Picking a crystal by its band gap: a look at crystals that contain zinc

Among 12 crystals that contain zinc, we calculate the band gap of one candidate at a time with HSE06@PBE in GPAW, looking for one within 0.10 eV of 1.31 eV. For the geometry, an earlier relaxation with PBEsol was used. What we already know is the mean atomic mass of each crystal:

| candidate | structure | mean atomic mass (u) |
|---|---|---|
| Zn4TeSeS2 | Pmm2 | 67 |
| MgZn2S3 | Imm2 | 42 |
| ZnCd5TeSe5 | Cm | 96 |
| ZnCdHgS3 | P3m1 | 79 |
| NaZnHCl2 | Pmmm | 32 |
| NaLaZn2Cd2P4 | Pm | 64 |
| NaLaZn4P4 | P2/m | 55 |
| SrZn2P2 | P-3m1 | 56 |
| MgZnF4 | Cmmm | 28 |
| Zn3CdSe3S | R3m | 72 |
| Na2ZnGeO4 | C222_1 | 31 |
| MgZn2Se2S | I-4m2 | 58 |

Previous results give us a rule of thumb for crystals that contain zinc. When their mean atomic mass is higher, their band gap is mostly smaller, and this guides the choice. MgZn2S3 goes first, and its band gap comes out at 3.69 eV. The result is above the target, so we turn to a crystal with a higher mean atomic mass, namely Zn3CdSe3S (72 u), which gives 2.17 eV. Drawing a straight line through the last two points suggests a mean atomic mass of roughly 89 u. The nearest remaining candidate is ZnCd5TeSe5 (96 u), which gives 1.24 eV. So this is the crystal we set out to find, and it took three runs to get there.